On the pressure required for a given volume per atom of HfGeO4 (P-4m2)

The question is at which pressure the volume per atom of HfGeO4 (P-4m2) reaches 9.82 Å³, within 0.04 Å³. I approached it with PET-OMat-S+D3(BJ) calculations in UPET 0.3.1. No settings other than 0, 4, 8 and 16 GPa can be used for the runs.

At 0 GPa, the calculation gives 10.64 Å³.

Because pressure lowers the volume per atom, and the current value is too high, the appropriate next step is 4 GPa. The run there gives 10.38 Å³.

A straight line through the last two runs reaches the target at about 12.6 GPa. The nearest available setting is 16 GPa, which gave 9.80 Å³.

That is close enough to the target of 9.82 Å³, and the search concludes after three runs.